The workflow varies the strain along [100] under uniaxial stress for SnPb2SeS2 (Imm2). It stops when the calculated transverse strain is within 0.07 % of 0.78 %. All runs use PET-MAD-S 1.6 in UPET. Calculations are restricted to the settings -2, -1, +1 and +2 %.

The first run is at +1 %. It gives −0.32 %. The value so far is too low. Since a crystal that is stretched in one direction usually shrinks across it, the next setting is taken from the side this points to. That setting is −2 %. It gives 0.75 %. The result is close enough to the target. The search finishes after two runs.